Among 11 crystals of two elements, we look for one whose mean nearest-neighbour distance is 1.94 Å, give or take 0.04 Å, using PBE in CP2K 2026.2 to calculate one candidate after another. The following table lists the known mean atomic mass of each candidate.

| candidate | structure | mean atomic mass (u) |
|---|---|---|
| CuTe | zinc blende | 95.6 |
| NbIr3 | Cu3Au type | 167.4 |
| BP | wurtzite | 20.9 |
| GaHg2 | P-62m | 157.0 |
| NiO | zinc blende | 37.3 |
| InAs | rock salt | 94.9 |
| MoN | zinc blende | 55.0 |
| Nb3Ge | Cu3Au type | 87.8 |
| AlPt | CsCl type | 111.0 |
| Ni2H | R-3m | 39.5 |
| GaP | WC type | 50.3 |

Earlier results for crystals of two elements show that those with a higher mean atomic mass mostly have a larger mean nearest-neighbour distance. This guides the choice of the next candidate.

The first candidate is AlPt, with a mean nearest-neighbour distance of 2.67 Å. The result is too high. Aiming lower, we pick a candidate with a lower mean atomic mass, namely NiO with 37.3 u, and obtain 1.94 Å. That matches the target of 1.94 Å within the tolerance, so the search ends with this crystal.